**Finding the strain along [001] under uniaxial stress that gives Hf2Ti3N5 (I4/mmm) a chosen mean nearest-neighbour distance**

The question here is at which strain along [001] under uniaxial stress the mean nearest-neighbour distance of Hf2Ti3N5 (I4/mmm) reaches 2.1306 Å, to within 0.0020 Å. We answer it with PET-OMat-S calculations in UPET. Only the settings 0, +1.2, +2.4 and +3.6 % are available for runs.

A first calculation at +3.6 % yields 2.1521 Å. So far the result is too high, and we know that stretching a crystal usually moves its atoms apart. That points to +2.4 % as the next setting. It gives 2.1429 Å.

A linear estimate from the last two runs gives about +0.8 %. The nearest setting we can use is +1.2 %, and it yields 2.1303 Å. That is close enough to the target of 2.1306 Å, and the search stops after three runs.